# Controlling the lattice parameter c of AlBN2 (P3m1) by share of Al replaced by Sc

Calculations with PBEsol in VASP 6.6.1 serve to find the share of Al replaced by Sc that brings the lattice parameter c of AlBN2 (P3m1) to 4.7116 Å, to within 0.0200 Å. Calculations are available only at 0, 33.3, 66.7 and 100 %, so the answer must be chosen from these settings.

At 66.7 %, the starting point, the result is 4.8430 Å. This is too high, and one run does not show which way to go, so a second run follows at 100 %. It gives 4.9803 Å. The last two points, joined by a straight line, meet the target at roughly 35 %. The closest available setting is 33.3 %, with a result of 4.7230 Å. This agrees with the target of 4.7116 Å within the tolerance, so the search ends after three runs.

The table below lists all runs described above, in the order in which they were performed.

```
share replaced (%)   c (Å)
66.7                4.8430
100                 4.9803
33.3                4.7230
```